### Screening point defects in crystals that contain mercury for a target change in volume per atom

In this example we search 10 point defects in crystals that contain mercury for one with a change in volume per atom of 1.6 %, within 0.2 %. Each candidate's change in volume per atom is calculated in turn with LDA in CP2K.

Before we begin, it helps to look at the distance to the site's neighbours of each candidate, known from earlier calculations.

| candidate | crystal structure | defect | mean distance to neighbours (Å) |
|---|---|---|---|
| MgHgS2 | R3m | Ga-doped, +1.5% biaxial strain in the (0001) plane, cell of 28 atoms | 2.308 |
| Zn3HgS4 | Pm | 8.33% Al, +2% biaxial strain in the (010) plane | 2.305 |
| HgS | zinc blende | Te-doped, cell of 32 atoms | 2.751 |
| Cd3Hg3Se4S2 | P3m1 | 8.33% Sb | 2.700 |
| CdHg2Te3 | P3m1 | Br-doped, cell of 24 atoms | 2.949 |
| CdHgSeS | P3m1 | Sb-doped, cell of 36 atoms | 2.702 |
| Cu2HgSiSe4 | I-4 | B-doped, cell of 32 atoms | 2.088 |
| ZnHg3Se2S2 | Pmm2 | Br-doped, cell of 32 atoms | 2.837 |
| Zn3HgTe4 | Amm2 | 12.5% Sb | 2.612 |
| MgZn3Hg2Te6 | Cm | 16.7% As | 2.522 |

Among point defects in crystals that contain mercury, a larger distance to the site's neighbours has mostly gone with a larger change in volume per atom in earlier results, and this helps us decide what to try next. First, B-doped Cu2HgSiSe4: the calculation gives -2.5 %. Too low. Following the rule of thumb, we move to a larger distance to the site's neighbours and try Cd3Hg3Se4S2 with 8.33% Sb (2.700 Å), which gives 0.9 %. A straight line through the last two results puts the target at a distance to the site's neighbours of about 2.826 Å. Of the crystals left, Br-doped ZnHg3Se2S2 comes nearest, with 2.837 Å, and it gives 1.7 %. This is within the tolerance, so this crystal is the one we were looking for.